For Pd8PI (P-4) we ask which strain along [110] under uniaxial stress gives a mean nearest-neighbour distance of 2.4171 Å within 0.0004 Å. The answer comes from a series of PBE calculations carried out in CP2K. Only -2, -1, 0, +1 and +2 % can be chosen as settings for a run.

At +1 %, the starting point, the result is 2.4216 Å.

So far the result is too high. We know that stretching a crystal usually moves its atoms apart, and this tells us which side to move to. The next setting is −1 %, and it gives 2.4171 Å.

This matches the target of 2.4171 Å within the tolerance, so the search stops after two runs.